### TlCuSe2 (I-42d): volume per atom against biaxial strain in the (001) plane

The biaxial strain in the (001) plane giving TlCuSe2 (I-42d) a volume per atom of 26.76 Å³ (within 0.03 Å³) is sought. Each run uses PBE+U in VASP. Runs are available only at -0.75, 0, +0.75 and +1.5 %.

The first calculation, at 0 %, gives 26.66 Å³. The result is too low, and stretching a crystal usually gives it more volume. That points to +0.75 %, which was run next and gives 26.81 Å³. The two neighbouring settings 0 % and +0.75 % bracket the target of 26.76 Å³, yet both results are outside the tolerance, so the search stops here. Nearest result: 26.81 Å³, for +0.75 %. Linear estimate of where the target would be reached: +0.50 %.